The aim is to find the biaxial strain in the (001) plane at which the band gap of SiO2 (Ima2) reaches 6.68 eV, within 0.01 eV. Calculations with PBE in GPAW are used to answer this. The crystal structures were relaxed beforehand with PBEsol. Because the runs were restricted to -1.6, -0.8, 0, +0.8 and +1.6 %, intermediate settings are not considered here.

The search begins at +0.8 %, where the result is 6.62 eV. The value is too low. Since one run alone does not indicate the direction, a second calculation follows at +1.6 %, yielding 6.53 eV. Drawing a straight line through the two most recent results puts the target near +0.27 %. The closest setting that can be used, 0 %, yields 6.68 eV. Since the target of 6.68 eV is met within the tolerance, the search stops here.